**Adjustment of shear strain between [100] and [001] to set the minimum direct gap of Al3Ga3AsP5 (P1)**

Calculations with PBE+D3(BJ) in SIESTA were used to find the shear strain between [100] and [001] giving Al3Ga3AsP5 (P1) a minimum direct gap of 1.46 eV, within 0.02 eV. The crystal structures had been relaxed with PBE beforehand. Only the settings 0, +1.5, +3 and +4.5 % were available for the runs.

A first run at +4.5 % gave 1.34 eV. With the first run already at the end of the available settings and its result too low, only one side was left to search. The run at +3 % followed and gave 1.47 eV.

With this the target was reached within the tolerance. The search took two runs in total. By interpolation, 1.46 eV itself corresponded to about +3.12 %.